At which biaxial strain in the (111) plane does AlAs (zinc blende) reach an in-plane stress of 0.691 GPa, within 0.100 GPa? This is answered with GFN1-xTB calculations in tblite. Only the settings -1, -0.5, +0.5 and +1 % are available for calculation.

Run 1 is at -0.5 % and gives -0.658 GPa. The search has so far given a value that is too low. We used the fact that more stretching needs more tensile stress to choose the next setting. That setting is +0.5 %. The result is 0.622 GPa. This is within the tolerance. The search is complete.